The biaxial strain in the (001) plane that gives WMoO6 (Pmm2) a chosen strain normal to the plane

Here, PET-OMat-S calculations in UPET locate the biaxial strain in the (001) plane that gives WMoO6 (Pmm2) a strain normal to the plane of 2.913 % to within 0.200 %. Runs are possible at -2.4, -1.2, +1.2 and +2.4 % only.

The first run, at +1.2 %, gives −0.953 %. The value so far is too low. Since a crystal that is stretched in a plane usually gets thinner across it, the search moves to −2.4 %, which gives 2.943 %. This result is close enough to 2.913 %, and the search ends after two runs.